For SiC (R3m), the question is which biaxial strain in the (11-20) plane gives a mean nearest-neighbour distance of 1.8817 Å, with a tolerance of 0.0005 Å. The runs use PET-OMAD-S+D3(BJ) in UPET. Calculations are available only at 0, +0.5, +1 and +1.5 %.

The search begins at 0 %, which gives 1.8751 Å.
So far the value is too low. It is known that stretching a crystal usually moves its atoms apart, and this points to +1 % as the next setting. The calculation there gives 1.8814 Å.
The target is reached within the tolerance, and the search finishes here.